At which biaxial strain in the plane normal to [001] does the shortest interatomic distance of AlAs (wurtzite) reach 2.469 Å, within 0.002 Å? Calculations with PBEsol in the unnamed plane-wave code answer this. Calculations are available only at the following settings: -1.05, -0.34, -0.29, 0, +1.47, +4.29 and +4.36 %.

At +4.36 %, the result is 2.475 Å.

So far the result is too high. It is known that stretching a crystal usually moves its atoms apart. The search therefore continues with +1.47 % and obtains 2.469 Å.

The result is close enough to the target of 2.469 Å, and the search stops here.